I searched for the pressure at which the lattice parameter c of Si5Ge3 (Cmm2) is 5.4544 Å, give or take 0.0060 Å, using PBE in GPAW. Only 0, 2, 4 and 6 GPa are available as settings for these runs.

The first run, at 0 GPa, gave 5.5765 Å. With the current value too high, and given that pressure usually shortens the lattice parameters, the sensible next step was 2 GPa. It produced 5.5313 Å.

From a linear estimate through the last two runs, the target should be at about 5.4 GPa. At 6 GPa, the nearest available setting, the result was 5.4539 Å. With that, the target of 5.4544 Å is met within the tolerance, and the search is done.